# NiAg2O2 (R-3m): density of states near the Fermi level against share of O replaced by N

Runs with WC in SIESTA are used to find the share of O replaced by N at which NiAg2O2 (R-3m) reaches a density of states near the Fermi level of 0.402 states/eV per atom. A deviation of up to 0.007 states/eV per atom is accepted. The crystal structures were relaxed beforehand with PBEsol. The runs are limited to 0, 7.14, 12.5 and 25 %.

The search begins with a run at 25 %, which gives 0.335 states/eV per atom. The first run sat at the edge of the available settings. Its value came out too low. All remaining candidates lie on one side, and 12.5 % is next. It yields 0.399 states/eV per atom. This is within the tolerance of the target, 0.402 states/eV per atom. The search ends here, after two runs.